Using PBEsol in GPAW 26.7.0, we calculate the maximum zone-centre phonon frequency without LO shift of 11 crystals that contain molybdenum one at a time until one reaches 713.4 cm⁻¹, within 20.0 cm⁻¹. The next table collects the volume per atom for each candidate, as found in earlier calculations.

```
candidate                  volume per atom (Å³)
TaMo3 (Pm-3n)                             16.17
SrMoO3 (cubic perovskite)                 12.32
WMo (Cmmm)                                15.52
MoB (Cmcm)                                10.16
RuMoGe (P-6m2)                            14.29
WMoC (P3m1)                               12.29
TiTaMo2 (P4/mmm)                          15.86
TiMoSi2 (P-6m2)                           14.57
WMoSi2Ge2 (P4mm)                          14.12
W4Mo (R-3m)                               15.63
WMoSi4 (P2)                               13.31
```

For crystals that contain molybdenum, earlier results link a larger volume per atom to a lower maximum zone-centre phonon frequency without LO shift in most cases. We let this steer the search.

Our first choice, WMoSi2Ge2, yields 377.9 cm⁻¹. That is too low, so we turn to a crystal with a smaller volume per atom: MoB, with 10.16 Å³. It gives 705.6 cm⁻¹. With 705.6 cm⁻¹, MoB lies within the tolerance, and we stop.